Among 9 crystals that contain zinc, one with an elastic constant C12 of 141 GPa is sought. The tolerance is 5 GPa. Candidates are calculated one after the other with PET-OMat-S in UPET. Earlier calculations supply the volume per atom. The table gives it for every candidate.

\begin{tabular}{lrr}
\hline
candidate & structure & volume per atom (Å³) \\
\hline
ZnFe2Co4Si & R-3m & 11.312 \\
Zn4GaNi5 & P4/m & 12.085 \\
Zn4CdSe3S2 & R3m & 23.404 \\
ZnCo & CsCl type & 11.947 \\
Zn2CdSe2S & I-4m2 & 24.332 \\
ZnHgS2 & P6\_3mc & 23.419 \\
Zn2Re2O7 & Fd-3m & 11.918 \\
GdZn & CsCl type & 23.529 \\
Na6ZnSe3S & P6\_3mc & 24.407 \\
\hline
\end{tabular}

The candidates are crystals that contain zinc. For such crystals that contain zinc, earlier results link a larger volume per atom with a lower elastic constant C12 in most cases. The choice relies on this link.

First candidate: ZnHgS2. The calculation gives 43 GPa. The result is below the target. So a crystal with a smaller volume per atom comes next: Zn2Re2O7, at 11.918 Å³. It yields 103 GPa. The value falls short. A smaller volume per atom should help. ZnFe2Co4Si has 11.312 Å³ and gives 142 GPa. This is the crystal sought. The search is complete.